Which of 12 crystals of space group P6/mmm has a density of 8.2 g/cm³, within 0.3 g/cm³? To find out, we calculate the density with PBEsol in GPAW for one candidate after another.

The table below gives the mean atomic mass of every candidate, which is known beforehand.

\begin{tabular}{lr}
\hline
candidate & mean atomic mass (u) \\
\hline
YCo5 & 63.93 \\
MgGa6Co6 & 61.25 \\
YPt5 & 177.38 \\
ZrPt6Si6 & 110.02 \\
BaLaSi4 & 64.76 \\
LaAu2 & 177.62 \\
ZrTi2 & 62.32 \\
LaRu3Ge2 & 97.90 \\
LuCo4B & 70.25 \\
ZrFe6Ge6 & 66.31 \\
CuC6 & 19.37 \\
NaRu3Si2 & 63.73 \\
\hline
\end{tabular}

Among crystals of space group P6/mmm, a higher mean atomic mass has mostly gone with a higher density in earlier results. We use this to pick the next candidate.

The first candidate is BaLaSi4, whose density comes out at 4.7 g/cm³. The value lies below the target. The next candidate, ZrPt6Si6, has a higher mean atomic mass of 110.02 u and yields 11.9 g/cm³. A straight line through the last two results puts the target at a mean atomic mass of about 86.76 u. Of the remaining candidates, LaRu3Ge2 comes nearest (97.90 u), and it gives 9.5 g/cm³. Since the result exceeds the target, the next choice is LuCo4B, whose mean atomic mass of 70.25 u is lower. It yields 10.0 g/cm³. This did not go as the rule of thumb suggested: LuCo4B is further from the target. The mean atomic mass is only part of the picture, so we continue. Since the result exceeds the target, the next choice is ZrFe6Ge6, whose mean atomic mass of 66.31 u is lower. It yields 8.4 g/cm³. The search therefore ends with this crystal.